# Picking one of the films that contain silver by its minimum direct gap

We have 14 films that contain silver. We want one with a minimum direct gap of 0.91 eV, give or take 0.07 eV. Each candidate is calculated separately with HSE06 in the unnamed code. We already know the mean nearest-neighbour distance for every candidate from earlier calculations. Here they are.

```
candidate           crystal structure    film  mean nearest-neighbour distance (Å)
InAg2BS4(100)                     I-4  11.1 Å                               2.1279
Ag2SnSeS2(100)                 Cmc2_1  12.2 Å                               2.4318
Ag2SO3(001)                    P2_1/c  14.1 Å                               1.7737
Ag2SiTe3(010)                  Cmc2_1   7.6 Å                               2.5558
CdAg2SiS4(100)                  I-42m   8.3 Å                               2.2403
Al2CuAgTe4(100)                 I-42m  15.2 Å                               2.5910
In2CuAgTe2Se2(100)                 C2  12.2 Å                               2.5594
BaAgP(11-20)                 P6_3/mmc  11.1 Å                               2.7588
Mg2AlAgS4(100)                  I-42m   8.5 Å                               2.2945
Ag2GeTeS2(010)                   Imm2   5.9 Å                               2.3557
Ag2SiSe3(100)                  Cmc2_1  18.0 Å                               2.3783
Ag2SnTe2Se(010)                Cmc2_1  20.1 Å                               2.6827
AgSbS(100)                       Pnma  18.5 Å                               2.4555
AlAgHg2S4(100)                  I-42m  11.5 Å                               2.3297
```

We can use earlier results for films that contain silver. In these, a larger mean nearest-neighbour distance usually comes with a smaller minimum direct gap. So the mean nearest-neighbour distance helps us choose.

Let us begin with AgSbS(100). Its minimum direct gap is 1.24 eV.

This result is too high. So we pick a crystal with a larger mean nearest-neighbour distance. We choose Ag2SiTe3(010), whose mean nearest-neighbour distance is 2.5558 Å. It gives 1.86 eV.

The result for Ag2SiTe3(010) is a surprise. It lies further from the target, although the mean nearest-neighbour distance suggested otherwise. The mean nearest-neighbour distance is not the only factor. The search continues. Being above the target, the result points toward a larger mean nearest-neighbour distance, so we calculate BaAgP(11-20) (2.7588 Å) and find 0.81 eV.

A straight line through the last two results puts the target at a mean nearest-neighbour distance of about 2.7395 Å. Of the remaining candidates, Ag2SnTe2Se(010) comes nearest (2.6827 Å), and it gives 0.87 eV.

This is the crystal we were looking for. The search stops here.